The aim was to find, among 12 crystals that contain zinc, a crystal whose elastic constant C11 is 110.5 GPa to within 3.0 GPa. Each candidate was calculated separately using SevenNet-l3i5 in SevenNet.

For each candidate, the formation energy from earlier calculations is as follows.

| candidate | formation energy (eV/atom) |
|---|---|
| LaZn2B (P6_222) | -0.14 |
| MgZn2CdTe4 (P3m1) | -0.56 |
| ZnTe (zinc blende) | -0.49 |
| RbKZn2F6 (P4/mmm) | -2.59 |
| Zn4SeS3 (P3m1) | -0.78 |
| ZnBi2O6 (P4_2/mnm) | -0.92 |
| CaZn5O6 (P-4m2) | -1.63 |
| MgZn4S5 (R3m) | -0.93 |
| ZnTe (wurtzite) | -0.48 |
| MgZn4Cd3O8 (R-3m) | -1.31 |
| Zn2AlInP2S2 (R3m) | -0.59 |
| ZnCdNiSn (P3m1) | -0.07 |

Among crystals that contain zinc, a higher formation energy has generally gone together with a lower elastic constant C11 in earlier results. The selection here is guided accordingly.

The first candidate is MgZn2CdTe4, with a calculated elastic constant C11 of 57.5 GPa. Too low, so CaZn5O6 was next, as its formation energy of -1.63 eV/atom is lower. The result was 186.2 GPa. Draw a straight line through the last two points. It reaches the target at a formation energy of roughly -1.00 eV/atom. MgZn4S5, at -0.93 eV/atom, is the closest match left. It gives 109.4 GPa. This is the crystal in question, and the search ends after three runs.